Here is how I looked for the pressure that brings the lattice parameter b of SnSiO4 (P2_1/c) to 4.5184 Å, within 0.0020 Å. All runs used rigid-ion Morse in LAMMPS. The setup allows runs at 0, 2, 4 and 8 GPa, but not at any other setting.

I started at 0 GPa, which gave 4.5382 Å. With the current value too high, and given that pressure usually shortens the lattice parameters, the sensible next step was 4 GPa. It produced 4.5176 Å. That was close enough, so the search ended after two runs.